## Selecting a crystal from crystals with the spinel structure by its mean nearest-neighbour distance

Which of 8 crystals with the spinel structure has a mean nearest-neighbour distance of 1.9905 Å, within 0.0200 Å? We calculate the mean nearest-neighbour distance one candidate at a time with LDA in CP2K 2026.2.

The mean atomic mass is already known for every candidate and is listed in the table below.

| candidate | mean atomic mass (u) |
|---|---|
| Ga2CdS4 | 54.30 |
| FeNi2Se4 | 69.87 |
| FeNi2Te4 | 97.66 |
| ZnAl2O4 | 26.19 |
| Mg2SnO4 | 33.05 |
| Ga2CdO4 | 45.12 |
| FeNi2S4 | 43.07 |
| ZnAl2S4 | 35.37 |

Previous results for crystals with the spinel structure suggest that their mean nearest-neighbour distance mostly rises with the mean atomic mass, being larger where the mean atomic mass is higher. This relation guided which candidates were tried. We begin with ZnAl2S4, which gives 2.3232 Å. This is too high, so a crystal with a lower mean atomic mass comes next: ZnAl2O4, whose mean atomic mass is 26.19 u. It gives 1.9019 Å. A linear estimate from the last two results places the target near a mean atomic mass of 28.12 u, so we take Mg2SnO4, the closest remaining candidate at 33.05 u, which yields 1.9800 Å. This is the crystal that was sought, and the search ends here.